### The biaxial strain in the (110) plane at which SiC (zinc blende) reaches a chosen maximum zone-centre phonon frequency without LO shift

The task is to find the biaxial strain in the (110) plane at which the maximum zone-centre phonon frequency without LO shift of SiC (zinc blende) reaches 759 cm⁻¹, within 1 cm⁻¹. We answer it with PBE calculations in VASP 6.6.1. Here the available settings are 0, +0.75, +1.5 and +2.25 %, and results exist for no others.

Starting at 0 %, the result is 775 cm⁻¹.

We started at one end of the available settings, and the value there is too high. Only the settings on the opposite side can help, so the next run uses +0.75 % and yields 769 cm⁻¹.

Taking the last two runs as points on a straight line puts the target at roughly +2.00 %. Running at +2.25 %, as near to that as the settings allow, gives 759 cm⁻¹.

This is within the tolerance, so the search ends here after three runs.